Question: which of 13 crystals that contain aluminium has a bulk modulus of 153.40 GPa, within 4.00 GPa? The bulk modulus is calculated with SevenNet-l3i5 in SevenNet, one candidate at a time.

The formation energy of each candidate is known from earlier calculations. The table lists them.

| candidate | structure | formation energy (eV/atom) |
|---|---|---|
| Al4SbP3 | Amm2 | -0.4711 |
| Zn3Al2O6 | R3m | -2.0856 |
| ScAl2InO6 | P-3m1 | -2.7680 |
| AlGaTeO6 | P-42_1m | -1.8003 |
| AlInAu | half-Heusler | -0.2725 |
| AlPd7 | I4/mmm | -0.3352 |
| Ti3AlO6 | R3 | -2.8910 |
| Lu3Al4InO12 | R3 | -3.0496 |
| ScAlGaInO6 | R3 | -2.4393 |
| Al3Cu3Rh2 | P-6m2 | -0.3985 |
| Al4Ni3Pt | Pm | -0.7201 |
| Al2AgAuO4 | C2/m | -1.9383 |
| AlGaInN3 | P3m1 | -0.5362 |

For crystals that contain aluminium, earlier results indicate that the bulk modulus is mostly lower where the formation energy is higher. The search uses this to decide which candidate to try.

1. The search starts with AlGaTeO6. The result is 183.37 GPa.
2. Too high. Next is a crystal with a higher formation energy, Al4Ni3Pt at -0.7201 eV/atom. Result: 164.05 GPa.
3. The result is above the target. Al3Cu3Rh2 has a higher formation energy (-0.3985 eV/atom) and is tried next. It gives 137.11 GPa.
4. The last two results, joined by a straight line, point to a formation energy of about -0.5930 eV/atom. AlGaInN3, at -0.5362 eV/atom, is the closest left. It gives 154.52 GPa.

This is the crystal searched for. The search ends.